The aim of this part of the work was to locate the share of As replaced by Sb for which the mean nearest-neighbour distance of GaB5As6 (Cm) equals 2.1076 Å within a tolerance of 0.0100 Å. The calculations were carried out with MACE-MPA-0 in MACE. Since runs are possible only at 0, 33.3, 50, 83.3 and 100 %, the answer is restricted to these values.

The search started from 33.3 %, which gives a value of 2.1438 Å. Being too high, this result called for a second run to establish the direction of change. At 83.3 %, we obtain 2.2628 Å. The value moved away from the target with the last step, so a run on the opposite side, at 0 %, was carried out and gives 2.1120 Å. This is close enough to the target of 2.1076 Å to fall within the tolerance, which ended the search.

The table below lists all of the runs described above in the order in which they were performed.

| share replaced (%) | mean nearest-neighbour distance (Å) |
|---|---|
| 33.3 | 2.1438 |
| 83.3 | 2.2628 |
| 0 | 2.1120 |